Using PBEsol in VASP 6.6.1, we searched for the biaxial strain in its plane at which the minimum direct gap of BiSbTe2S (single layer) equalled 0.95 eV within 0.01 eV. Only 0, +1.5, +3 and +4.5 % were open to calculation, so the answer had to be chosen from among these values.

A first run was made at +1.5 %. It gave 1.02 eV. As the first value was too high and its trend unknown, a second run was made at 0 %, which gave 1.08 eV. A straight line through the last two runs reached the target at about +3.2 %. The nearest available setting was +3 %, which gave 0.96 eV. With the result inside the tolerance around the target of 0.95 eV, the search finished after three runs.